This protocol describes a search for the share of Si replaced by Ge at which the lattice parameter a of WSi2 (I4/mmm) equals 3.279 Å within 0.006 Å. All runs use r2SCAN in the unnamed plane-wave code. Keep in mind that calculations are possible at 0, 25, 50, 75 and 100 % and at no other settings.

The first run, at 50 %, gives 3.268 Å.
The result lies below the target. Since one run gives no direction, we probe at 100 % and get 3.323 Å.
The target is enclosed by the runs at 50 % and 100 %. We therefore take 75 %, between the two, and obtain 3.296 Å.
No available setting meets the tolerance. The target of 3.279 Å falls between the results for the neighbouring settings 50 % and 75 %, yet both miss it by too much. Closest is 50 %, which gave 3.268 Å. Interpolating linearly between the two results, the target would be reached at about 60 %.